**Searching crystals that contain yttrium for a given density of states near the Fermi level**

Candidates: 16 crystals that contain yttrium. Target density of states near the Fermi level: 0.48 states/eV per atom, within 0.04 states/eV per atom. Method: PBEsol in FLEUR, one candidate at a time. All crystal structures come from an earlier relaxation with r2SCAN. Each candidate's mean atomic mass is listed below. No calculation is needed for it.

```
candidate  structure  mean atomic mass (u)
YS         rock salt                  60.5
YBi        rock salt                 148.9
Y3ScCu4        Im-3m                  70.7
Y3ZrN4          Cmmm                  51.7
YCoIr4          Cmmm                 152.8
Y3Zn2Au       P4/mmm                  99.1
YSb        CsCl type                 105.3
YSc2N3         P-3m1                  36.8
Y2C             R-3m                  63.3
YP         rock salt                  59.9
Y6Al2O         Fm-3m                  67.0
Y3Sb2S         P-3m1                  90.4
YAgSi          P-62m                  75.0
YSc4N5        I4/mmm                  33.9
YSb        rock salt                 105.3
YAs        rock salt                  81.9
```

For crystals that contain yttrium, mean atomic mass and density of states near the Fermi level tend to rise together. Earlier results show a higher mean atomic mass mostly paired with a higher density of states near the Fermi level. This steers the choice.

Candidate one is Y3Zn2Au. Result: 0.83 states/eV per atom.

That is too high. The next candidate has a lower mean atomic mass: Y3ScCu4, at 70.7 u. It gives 0.65 states/eV per atom.

By a linear estimate, the target lies near a mean atomic mass of 43.9 u. The next candidate is YSc2N3 (36.8 u), the closest left. It gives 0.03 states/eV per atom.

A straight line through the last two results points to a mean atomic mass of roughly 61.4 u. Among those left, YS is nearest with 60.5 u. Its result is 0.46 states/eV per atom.

This crystal meets the target of 0.48 states/eV per atom. The search stops.